Aim: find the biaxial strain in the (001) plane at which Sr2PdO3 (Immm) has a volume per atom of 15.44 Å³, within 0.04 Å³, using r2SCAN in VASP. Calculations can be done at 0, +1.2, +2.4 and +3.6 % and at no other settings.

Starting at +2.4 % gives 15.72 Å³. Stretching a crystal usually gives it more volume. With the current value too high, the next setting is 0 %, which yields 15.15 Å³.

A straight line through the last two runs reaches the target at about +1.2 %. The nearest available setting, +1.2 %, gives 15.44 Å³. That is close enough to the target of 15.44 Å³, and the search stops after three runs.